Finding a given band gap within crystals of three elements

Target: a band gap of 0.91 eV, within 0.05 eV. Candidates: 10 crystals of three elements. Method: HSEsol in VASP 6.6.1, one candidate per run. The crystal structures were relaxed beforehand with PBEsol. Known mean atomic masses of the candidates:

```
candidate         mean atomic mass (u)
ZrGeO4 (P-42_1m)                  38.0
B2PN (R3m)                        16.7
Y2Sc3N5 (C2/m)                    38.3
HfPtSi (Pnma)                    133.9
Mg4Sb2O (I4/mmm)                  51.0
Al3GaBi4 (P-43m)                 123.3
V2CuS4 (spinel)                   42.0
Ag5SbS4 (Cmc2_1)                  78.9
Sn2TeS (Pm)                       99.3
NaLi5Sb2 (P3m1)                   37.7
```

Within crystals of three elements, earlier results indicate that the band gap is mostly smaller where the mean atomic mass is higher. This guides which candidate comes next.

The first run, on V2CuS4, yields 0.00 eV. Below the target. Next is NaLi5Sb2, whose mean atomic mass is lower at 37.7 u, giving 1.14 eV. Above the target. Next is Y2Sc3N5, whose mean atomic mass is higher at 38.3 u, giving 0.88 eV. This crystal fits the target, and no further candidates are needed.